Using PBEsol in the unnamed plane-wave code, I searched for the biaxial strain in the (11-20) plane that gives Sr6Li2SbAsO12 (R-3) a volume per atom of 13.647 Å³, within 0.030 Å³. I could only run the calculations at -1.6, -0.8, 0, +0.8 and +1.6 %.

The first run, at 0 %, gives 13.375 Å³. The value so far is too low. Since stretching a crystal usually gives it more volume, I moved to +0.8 %, which gave 13.521 Å³. A straight line through the last two runs reaches the target at about +1.49 %. The nearest available setting is +1.6 %, which gives 13.666 Å³. This result is within the tolerance, which ends the search after three runs.

The following table gives every run from the steps above, listed in the order I ran them.

| strain (%) | volume per atom (Å³) |
|---|---|
| 0 | 13.375 |
| 0.8 | 13.521 |
| 1.6 | 13.666 |